**Identification of a crystal with a specified quasiparticle mass enhancement among crystals that contain silicon**

The objective was a quasiparticle mass enhancement of 1.33, within 0.07, from one of 12 crystals that contain silicon. Candidates were calculated one after another in w2dynamics with PBEsol+DMFT. The crystal structures had been relaxed with PBEsol beforehand. The DMFT results are for the paramagnetic state at 600 K. The maximum lasting d-shell moment of each candidate was already known from earlier calculations and is listed below.

| candidate | structure | max. lasting moment of a d shell (μB) |
|---|---|---|
| Fe2Ni2Ir5Si | P4/mmm | 1.200 |
| HfMoSi2C4 | P3m1 | 0.114 |
| TiVSi4 | F222 | 0.135 |
| Ti2SiGe | Pmc2_1 | 0.061 |
| Li2CdCo6Si3 | Cmmm | 0.162 |
| MnSi | P2_13 | 0.634 |
| TiSi2 | Fddd | 0.070 |
| Co2ReSi | Heusler | 0.403 |
| VSiO2 | R-3m | 0.686 |
| V2SiGe | Pmc2_1 | 0.609 |
| FeSiPb | Ima2 | 1.039 |
| Fe6SiGeB | P-6 | 1.512 |

The choice was guided by earlier results for crystals that contain silicon, among which a larger maximum lasting d-shell moment mostly went with a larger quasiparticle mass enhancement.

The initial candidate, Li2CdCo6Si3, yielded a quasiparticle mass enhancement of 1.46.

With the result too high, the search moved to a smaller maximum lasting d-shell moment: TiSi2 (0.070 μB), which gave 1.10.

A linear estimate from the last two results placed the target near a maximum lasting d-shell moment of 0.129 μB. The closest remaining candidate, TiVSi4 at 0.135 μB, returned 1.15.

The search was closed after three runs with no crystal found. The guiding rule and the results placed the required maximum lasting d-shell moment between 0.135 μB and 0.162 μB. No remaining candidate had a maximum lasting d-shell moment in that interval. The nearest value recorded was 1.46, for Li2CdCo6Si3.